**Finding the biaxial strain in the (001) plane that gives LaSe (rock salt) a chosen density**

For LaSe (rock salt), the density depends on the biaxial strain in the (001) plane. We look for the setting that gives 6.64 g/cm³, within 0.01 g/cm³, using PBEsol in VASP 6.6.1. The available settings are limited to 0, +0.5, +1 and +1.5 %. Other settings cannot be computed.

The first run, at +1.5 %, gives 6.46 g/cm³.

Here the result is too low. Since stretching a crystal usually lowers its density, we can tell where to look rather than guess. The next run uses +1 %, and it yields 6.52 g/cm³.

A linear estimate from the last two runs puts the target at about 0.00 %. The closest setting we can use is 0 %, and it gives 6.64 g/cm³.

This meets the target of 6.64 g/cm³ within the tolerance. The search took three runs.